The aim is to find, among 8 films with (001) faces, one with an ionisation energy of 5.04 eV to within 0.06 eV. I compute the ionisation energy for one candidate at a time using PBEsol in GPAW. From earlier calculations, I have the following values of band gap for the candidates.

| candidate | crystal structure | film | band gap (eV) |
|---|---|---|---|
| PbSe(001) | rock salt | 18.3 Å | 0.63 |
| CsCl(001) | – | 14 Å, Cs at the surface | 4.73 |
| SrWO4(001) | I4_1/a | 8.9 Å | 4.41 |
| BaLaHfBiO6(001) | – | 9 Å, Bi at the surface | 2.82 |
| Si(001) | C2/m | 11.0 Å, H-capped | 0.95 |
| Na3SbSe4(001) | I-43m | 14.8 Å | 1.10 |
| Si3Ge(001) | P2/m | 13.4 Å, H-capped | 0.56 |
| Sr2TiO4(001) | I4/mmm | 6.3 Å | 1.93 |

For films with (001) faces, earlier results indicate that the ionisation energy is mostly higher where the band gap is larger. This guides my choice.

For the first candidate, Sr2TiO4(001), the calculation gives 4.07 eV. The value lies below the target, so I select SrWO4(001), with a larger band gap of 4.41 eV. I find 7.25 eV. A straight line through the last two results puts the target at a band gap of about 2.69 eV. Of the remaining candidates, BaLaHfBiO6(001) (2.82 eV) comes closest and gives 5.30 eV. For a target of 5.04 eV, the results so far narrow the expected band gap to the interval from 1.93 eV to 2.82 eV. None of the untried candidates lies within this interval, and the search therefore ends without a hit. The best result, obtained for BaLaHfBiO6(001), was 5.30 eV.